### Rb2KNb3O9 (P3m1): formation energy against share of Nb replaced by Ta

Target: a formation energy of -2.6819 eV/atom for Rb2KNb3O9 (P3m1), within 0.0060 eV/atom. The share of Nb replaced by Ta is varied in PBEsol runs with the unnamed code. The only available settings are 0, 33.3, 66.7 and 100 %.

The first run, at 66.7 %, gives -2.6393 eV/atom.
This is above the target. With a single run the direction is unclear, so 100 % is tried next: -2.6846 eV/atom.
With this result inside the tolerance, the search is complete.
An interpolation between runs gives about 98.0 % for exactly -2.6819 eV/atom.